## Screening crystals of space group P3m1 for a specified estimated Vickers hardness

Task: search 8 crystals of space group P3m1 for an estimated Vickers hardness of 4.88 GPa within 0.07 GPa, running MACE-MPA-0 in MACE for one candidate at a time. Start from bulk modulus, known for each candidate from earlier calculations.

| candidate | bulk modulus (GPa) |
|---|---|
| Si3GeSn2 | 67.3 |
| Al2Ga6As7N | 73.2 |
| Al5BAs6 | 79.1 |
| Ge5Sn7 | 44.3 |
| AlIn2As3 | 56.3 |
| Si4GeSn | 75.0 |
| GaAlP2 | 87.4 |
| Ga2InBSb4 | 51.8 |

Use the trend found earlier for crystals of space group P3m1: a higher bulk modulus mostly means a higher estimated Vickers hardness. Candidate 1 is AlIn2As3, which gives 3.47 GPa. The result is below the target, so we move to a higher bulk modulus and take Al2Ga6As7N, at 73.2 GPa. Result: 4.22 GPa. This is too low, so a crystal with a higher bulk modulus comes next: Al5BAs6, with a bulk modulus of 79.1 GPa. It gives 4.85 GPa. The search ends here: this crystal is the one sought, after three runs.